The search covers 12 films with (100) faces and looks for a net spin moment per atom of 0.29 μB within 0.07 μB. Each candidate is calculated in turn with RPBE in SIESTA. All calculations use structures relaxed earlier with PBE. From earlier calculations, the candidates have the following values of density of states near the Fermi level:

| candidate | crystal structure | film | DOS within 0.2 eV of the Fermi level (states/eV per atom) |
|---|---|---|---|
| YMnAs2(100) | P4/nmm | 7.7 Å | 0.54 |
| Co3Ni2PtIr2(100) | – | 10 Å, Pt at the surface | 1.32 |
| NbVO4(100) | P-42_1m | 9.4 Å | 0.40 |
| CaMnSi(100) | P4/nmm | 9.8 Å | 0.78 |
| Co3Ni2RhIr2(100) | – | 10 Å, Rh at the surface | 1.26 |
| FeCoNi(100) | Imm2 | 3.7 Å | 1.31 |
| Fe2Co5(100) | – | 8 Å, Fe at the surface | 1.19 |
| MnFeCo5(100) | – | 8 Å, Mn at the surface | 1.10 |
| AlCo3Ni2Ir2(100) | – | 10 Å, Al at the surface | 1.27 |
| Co2NiIr(100) | – | 10 Å, Co at the surface | 1.25 |
| FeCo5Ru(100) | – | 8 Å, Ru at the surface | 1.26 |
| VWO4(100) | Cmmm | 13.3 Å | 0.35 |

In earlier results on films with (100) faces, densities of states near the Fermi level and net spin moments per atom mostly rise together, a higher density of states near the Fermi level going with a larger net spin moment per atom. The search relies on this.

Run 1: YMnAs2(100), giving 0.57 μB. Next, with a lower density of states near the Fermi level: NbVO4(100) (0.40 states/eV per atom), giving 0.33 μB. This crystal is the one sought, and the search ends.